The question is: what thickness of a film with (100) faces brings the mean nearest-neighbour distance of GeO2 (rutile) to 1.8798 Å, to within 0.0007 Å? The calculations use PET-OMat-S in UPET 0.3.1. The available settings are 6.6, 8.9, 11.1 and 13.3 Å. Values between them cannot be run.

Starting at 6.6 Å, the calculation gives 1.8656 Å. The result of the first run, made at the edge of the range of settings, was below the target. This leaves settings on one side only. Of these, 11.1 Å is run next, with the result 1.8760 Å. The target is not yet reached, but the direction is correct. The next setting is 13.3 Å, which gives 1.8801 Å. This result is within the tolerance, and the search ends after three runs.